# Step by step: choosing the biaxial strain in the (0001) plane for a wanted band gap in Mo4Se7S (P3m1)

Our goal was a band gap of 0.79 eV, within 0.03 eV, for Mo4Se7S (P3m1). The question was which biaxial strain in the (0001) plane gave this, and we found out by calculation with r2SCAN+D3(BJ) in VASP. We restricted ourselves to -2, -1, 0, +1 and +2 %, because no calculations could be carried out at any other setting.

Our first run was at -1 %. It gave 0.86 eV.

The value was above the target, but a single run did not show the direction to move in. We tried -2 % next and got 0.90 eV.

A straight line through the last two runs reached the target at about +0.7 %. The nearest setting available was +1 %, which gave 0.50 eV.

Since the target fell between the values at -1 % and +1 %, the next run was at 0 %, in between. The result was 0.69 eV.

The search ended without a setting that worked. The target of 0.79 eV lay between the results for -1 % and 0 %, which were neighbours among the available settings, but neither result was within the tolerance. The closer one was -1 %, with 0.86 eV. A straight line between the two results reached the target at about -0.6 %.

The following table summarizes each run described above, from the first to the last.

```
strain (%),band gap (eV)
-1,0.86
-2,0.90
1,0.50
0,0.69
```